The objective was a volume per atom of 10.253 Å³ (tolerance 0.008 Å³) for TiNbO4 (P4/mmm), adjusted through the strain along [001] under uniaxial stress. Runs were done in MACE 0.3.16 with MACE-MPA-0. Runs were possible only at -0.8, 0, +0.8 and +1.6 %.

The first run, at 0 %, gave 10.201 Å³. The last result was too low. The next setting, +1.6 %, was chosen on the side indicated by the fact that stretching a crystal usually gives it more volume. It gave 10.302 Å³. A straight line through the last two runs reached the target at about +0.82 %. The nearest available setting was +0.8 %, which gave 10.252 Å³. This was within the tolerance, and the search ended after three runs.